Finding the pressure that gives ScAlTe2H2 (Pmm2) a target change in volume per atom

The aim of this search is to find the pressure at which the change in volume per atom of ScAlTe2H2 (Pmm2) reaches -12.37 %, within 0.60 %. Each run is a PBEsol calculation in GPAW 26.7.0. Only the settings 4, 8, 12 and 16 GPa can be computed.

The starting point is 16 GPa, and the result there is -18.17 %. With the first run at the edge of the available settings already too low, the search can only continue in one direction. It proceeds to 12 GPa, where the result is -15.37 %. A straight line through the last two runs reaches the target at about 7.7 GPa. The nearest available setting is 8 GPa, which gives -11.99 %. That is close enough to the target of -12.37 %, and the search stops after three runs.